The aim was to find which of 12 crystals that contain bismuth had a band gap of 3.302 eV, within 0.200 eV. The band gap was calculated for one candidate at a time with HSEsol in the unnamed plane-wave code. The calculations used structures relaxed beforehand with PBE. Each candidate's mean atomic mass was available in advance and is tabulated here.

```
candidate              mean atomic mass (u)
Mn2BiBr (P-6m2)                        99.7
LuPtBi (half-Heusler)                 193.0
NaBiO2 (P2_1/m)                        66.0
Li7BiO6 (R3)                           25.3
AlBiO3 (R32)                           56.8
NiBiSO2 (P4mm)                         66.3
ScBiO3 (R3c)                           60.4
AgBiO2 (P4mm)                          87.2
LaPtBi (half-Heusler)                 181.0
RuBiO3 (R3c)                           71.6
AlBiO3 (R3c)                           56.8
Ca2BiBr (P-6m2)                        92.3
```

Earlier results for crystals that contain bismuth showed that those with a higher mean atomic mass mostly had a smaller band gap. This trend guided the choice of candidates.

Candidate 1, Mn2BiBr, gave a band gap of 0.365 eV.

Below target, so the search moved to a lower mean atomic mass: Li7BiO6 (25.3 u) gave 3.367 eV.

It matched 3.302 eV within the tolerance, which identified it as the crystal looked for. The search took two runs.